Using PBE in VASP 6.6.1, we calculate the electron affinity of 13 films that contain iodine one at a time until one comes to 1.83 eV, within 0.10 eV. For each candidate, the mean nearest-neighbour distance is available from previous calculations and is listed below.

| candidate | crystal structure | film | mean nearest-neighbour distance (Å) |
|---|---|---|---|
| TlI(001) | rock salt | 10.7 Å | 3.478 |
| CsI(110) | – | 10 Å, Cs at the surface | 4.002 |
| KIO4(001) | I4_1/a | 13.0 Å | 1.978 |
| AgBiAsI(11-20) | P3m1 | 8.5 Å | 2.745 |
| BiSI(010) | Pnma | 8.3 Å | 2.707 |
| Cs2SnI4Br2(110) | Imm2 | 20.6 Å | 3.068 |
| Ca4TeCI2(010) | C2/m | 8.3 Å | 2.662 |
| KI(001) | rock salt | 10.8 Å | 3.560 |
| AgIO4(110) | I-42m | 7.4 Å | 1.892 |
| Zn2As3I(001) | C2/c | 3.9 Å | 2.574 |
| Bi4AsTe4I(010) | C2/m | 8.7 Å | 2.910 |
| CdHgAsI(11-20) | R3m | 4.6 Å | 2.602 |
| NaCaLaI6(11-20) | P312 | 15.9 Å | 3.112 |

Previous results for films that contain iodine point to a simple trend, in which those with a larger mean nearest-neighbour distance mostly have a smaller electron affinity. The choice of candidates follows this trend.

1. The first candidate is Cs2SnI4Br2(110), and its electron affinity comes out as 5.12 eV.
2. The result is above the target, so we pick a crystal with a larger mean nearest-neighbour distance. CsI(110), at 4.002 Å, gives 1.64 eV.
3. The result is below the target, so we pick a crystal with a smaller mean nearest-neighbour distance. KI(001), at 3.560 Å, gives 1.79 eV.

This is the crystal we were looking for, and the search ends here.